Among 11 crystals of four elements, the search is for one with a formation energy of -2.79 eV/atom within 0.10 eV/atom, using PBEsol calculations in VASP, one candidate at a time.

The table below lists the volume per atom for each candidate, taken from earlier calculations.

| candidate | structure | volume per atom (Å³) |
|---|---|---|
| Al4AsPN2 | Amm2 | 15.15 |
| ZrNb2Si3O12 | P1 | 15.82 |
| K2Na2PCl | Pmn2_1 | 28.16 |
| NaLiAg2Se2 | P4mm | 19.78 |
| Cu4SiGeSb4 | Amm2 | 19.75 |
| Ga2Sb2P3Cl3 | Pmm2 | 22.60 |
| TiVW2S8 | Cmm2 | 18.02 |
| Hf2Mo2CN3 | P3m1 | 10.88 |
| RbK2TaO8 | I-4 | 15.47 |
| Al4SiSnO10 | Amm2 | 10.16 |
| CdCu2GeSe4 | I-4 | 22.78 |

In earlier results for crystals of four elements, the formation energy is mostly higher where the volume per atom is larger. This is used to choose the next candidate. The first candidate is Cu4SiGeSb4, with a formation energy of 0.28 eV/atom. With the result too high, Al4SiSnO10 is chosen for its smaller volume per atom of 10.16 Å³. It yields -2.75 eV/atom. That value lies close enough to -2.79 eV/atom, and this crystal ends the search after two runs.